For Si (P6_3/mmc), the strain along [0001] under uniaxial stress is sought at which the band gap comes to 0.353 eV, with a tolerance of 0.006 eV. Each run is a PBEsol calculation in Elk. The crystal structures used in these calculations had previously been relaxed with r2SCAN. Calculations are available only at 0, +0.8, +1.6 and +2.4 %.

The search starts at 0 %, where the result is 0.311 eV. A value that is too low at the extreme setting of the range leaves only one direction open. The search continued with +0.8 % and obtained 0.351 eV. The target of 0.353 eV is met at +0.8 %, where the value is 0.351 eV. The search required two runs.